A target maximum zone-centre phonon frequency without LO shift among crystals of space group P6_3/mmc

Among 14 crystals of space group P6_3/mmc, we look for one with a maximum zone-centre phonon frequency without LO shift of 113.3 cm⁻¹, to within 20.0 cm⁻¹. Candidates are calculated one after another with PBEsol in GPAW. From earlier calculations, the volume per atom of every candidate is known. The values are:

```
candidate  volume per atom (Å³)
PbSe                       34.8
LiAuTe                     22.8
NaH                        16.2
YGaO3                      12.4
OsB2                        8.9
InC                        15.9
ReB2                        9.0
SrAgP                      22.6
SiGe3C2                    12.7
AlC                        11.4
LiAuSe                     19.6
Cu                         11.5
Na3P                       23.1
Pd                         14.6
```

Among crystals of space group P6_3/mmc, a larger volume per atom has mostly gone with a lower maximum zone-centre phonon frequency without LO shift in earlier results. The search uses this as a guide. First candidate: YGaO3, with 729.6 cm⁻¹. Too high, so a larger volume per atom is chosen: PbSe, at 34.8 Å³. Result: 125.0 cm⁻¹. The result is within the tolerance, so this is the crystal that was looked for.